Calculations with PET-MAD-S 1.6 in UPET are used to locate the biaxial strain in the (111) plane at which TiN (rock salt) has a density of 5.24 g/cm³, within 0.01 g/cm³. Calculations are available only at 0, +0.8, +1.6 and +2.4 %.

The initial run is made at 0 % and gives 5.38 g/cm³.

So far the value is too high. It is known that stretching a crystal usually lowers its density. The next run accordingly used +1.6 % and obtained 5.29 g/cm³.

A straight line through the previous two results crosses the target at about +2.49 %. Taking the nearest available setting, +2.4 %, yields 5.24 g/cm³.

The value falls within the tolerance, which ends the search after three runs.

For reference, the runs described above are listed below in the sequence in which they were made.

| strain (%) | density (g/cm³) |
|---|---|
| 0 | 5.38 |
| 1.6 | 5.29 |
| 2.4 | 5.24 |